A target electron affinity of 5.073 eV, with a tolerance of 0.010 eV, is set for SnS2 (single layer). The required biaxial strain in its plane is located by calculations with HSEsol in VASP. The geometries used here were obtained from an earlier relaxation with PBEsol. Only the settings 0, +1, +2 and +4 % are available for runs.

The initial calculation is performed at +4 % and yields 5.214 eV.

+2 % was chosen next and gave 5.123 eV. It was selected because the first run, made at an extreme setting, gave a value that was too high, which leaves only the settings on one side.

By linear estimate, the target should be reached at about +0.9 %. The next run is therefore made at +1 %, which gives 5.070 eV.

This lies within the tolerance of the target, and the search is stopped here.